# Selecting from crystals that contain tin by minimum direct gap

Question: which of 10 crystals that contain tin has a minimum direct gap of 2.7 eV, within 0.1 eV? The minimum direct gap is calculated one candidate at a time with PBE in CP2K.

Known formation energies of the candidates, from earlier calculations:

<table>
<tr><th>candidate</th><th>formation energy (eV/atom)</th></tr>
<tr><td>Ca2HfSnO6 (Fm-3m)</td><td>−2.65</td></tr>
<tr><td>BaSn2PbO6 (Amm2)</td><td>−1.65</td></tr>
<tr><td>CdSnO3 (Cm)</td><td>−1.27</td></tr>
<tr><td>TiNiSn (half-Heusler)</td><td>−0.48</td></tr>
<tr><td>Si5Ge6Sn (P-4m2)</td><td>0.06</td></tr>
<tr><td>ZnSnO2 (P3m1)</td><td>−1.06</td></tr>
<tr><td>HfSnO4 (C2/m)</td><td>−2.49</td></tr>
<tr><td>GeSnSb4Se8 (Cm)</td><td>−0.19</td></tr>
<tr><td>MgZn2Sn3O6 (P3m1)</td><td>−1.25</td></tr>
<tr><td>Si5Ge6Sn (Cm)</td><td>0.05</td></tr>
</table>

For crystals that contain tin, earlier results link formation energy and minimum direct gap: where the formation energy is higher, the minimum direct gap is mostly smaller. This sets the order of the search.

Run 1, ZnSnO2: 0.7 eV.

Below target. Next is Ca2HfSnO6, with a lower formation energy of −2.65 eV/atom: 3.5 eV.

A linear estimate puts the target at a formation energy of about −2.20 eV/atom. HfSnO4 comes nearest with −2.49 eV/atom and yields 2.7 eV.

This crystal meets the target within the tolerance. The search stops here.